### Finding a crystal with a given transverse speed of sound among crystals of space group I4mm that contain nitrogen

Which of 11 crystals of space group I4mm that contain nitrogen has a transverse speed of sound of 4.07 km/s, within 0.06 km/s? We answer this one candidate at a time. Each calculation uses PET-OMAD-S in UPET 0.3.1.

The following table shows the mean atomic mass for each candidate. These values are known in advance.

| candidate | mean atomic mass (u) |
|---|---|
| Zr3Hf3WN7 | 77.9 |
| Hf2NbCN2 | 81.7 |
| Zr2Hf2TiN5 | 65.7 |
| YSc2In3N6 | 50.6 |
| Ti2NbCN2 | 38.1 |
| YScInN3 | 48.5 |
| Zr3Hf3RuN7 | 72.0 |
| Nb2VCN2 | 46.1 |
| Hf2TiNb2N5 | 66.1 |
| ZrHfTiN3 | 59.9 |
| Ti2VCN2 | 31.1 |

For crystals of space group I4mm that contain nitrogen, mean atomic masses and transverse speeds of sound mostly move in opposite directions in earlier results. So a higher mean atomic mass points to a lower transverse speed of sound. The choice follows this rule.

Ti2VCN2 is calculated first. Its transverse speed of sound is 5.44 km/s. The value is too high. We choose Hf2TiNb2N5, whose mean atomic mass is higher, at 66.1 u. It returns 3.81 km/s. A linear estimate asks for a mean atomic mass of about 60.5 u. Of the remaining crystals, ZrHfTiN3 is nearest, with 59.9 u. This gives 4.04 km/s. That is the crystal we wanted. The search took three runs.